## Finding the biaxial strain in its plane that gives WMoS4 (single layer) a chosen minimum direct gap

This section searches for the biaxial strain in its plane that gives WMoS4 (single layer) a minimum direct gap of 1.748 eV, within 0.020 eV, using GFN1-xTB in tblite 0.8.0. The available settings are 0, +1, +2 and +4 %. Calculations at any other setting cannot be requested.

We start at +4 % and obtain 1.271 eV.
With the first result too low and the first setting already at the edge of the range, there is only one direction left to search. Running +1 % next gives 1.619 eV.
A straight line through the last two runs reaches the target at about -0.1 %. The nearest setting available is 0 %, which gives 1.756 eV.
This meets the target within the tolerance, and the search is complete after three runs.